At what pressure does KCdF3 (cubic perovskite) have a minimum direct gap of 5.524 eV, to within 0.050 eV? I find out with calculations in FLEUR MaX-R8.1, using LDA. The structures used here had been relaxed beforehand with r2SCAN, not with the method of the calculations themselves. For this question I am restricted to runs at 0, 3, 6 and 12 GPa.

At 0 GPa the result is 4.578 eV. I began at an extreme setting, and the value came out too low. That leaves the settings on a single side, and of these I take 3 GPa next. The result is 4.854 eV. A linear estimate from the last two runs puts the target near 10.3 GPa. I run at 12 GPa, the closest available setting, and get 5.504 eV. This is within the tolerance, so I stop here.

I list all runs described above in the order in which I made them.

| pressure (GPa) | minimum direct gap (eV) |
|---|---|
| 0 | 4.578 |
| 3 | 4.854 |
| 12 | 5.504 |